This brief searches 12 crystals that contain thorium for a maximum zone-centre phonon frequency without LO shift of 228 cm⁻¹ within 10 cm⁻¹. Candidates are calculated one by one with PET-OMat-S in UPET 0.3.1. Earlier calculations give the following volume per atom for each candidate.

| candidate | structure | volume per atom (Å³) |
|---|---|---|
| ThPtPb | P-62m | 24.87 |
| ThPb2 | P4/nmm | 31.50 |
| ThAl8Fe4 | I4/mmm | 15.00 |
| ThNi5 | P6/mmm | 13.94 |
| ThCu2Ge2 | I4/mmm | 17.77 |
| ThFe2Si2 | I4/mmm | 15.69 |
| ThPt2Si2 | I4/mmm | 18.06 |
| ThRu2Si2 | I4/mmm | 17.40 |
| ThRh2 | P6_3/mmc | 19.28 |
| ThIrPb | P-62m | 23.92 |
| ThPt5 | P6/mmm | 18.74 |
| ThCu2Si2 | I4/mmm | 16.67 |

Earlier results for crystals that contain thorium show that those with a larger volume per atom mostly have a lower maximum zone-centre phonon frequency without LO shift, which guides the choice.

Candidate one is ThNi5: 312 cm⁻¹.

Too high, so the search moves to a larger volume per atom and takes ThCu2Ge2, with 17.77 Å³. The result is 240 cm⁻¹.

By a linear estimate, the target corresponds to a volume per atom of about 18.41 Å³. Of the remaining candidates, ThPt5 is closest at 18.74 Å³. Its result is 225 cm⁻¹.

The result is close enough to the target, and the search among crystals stops here.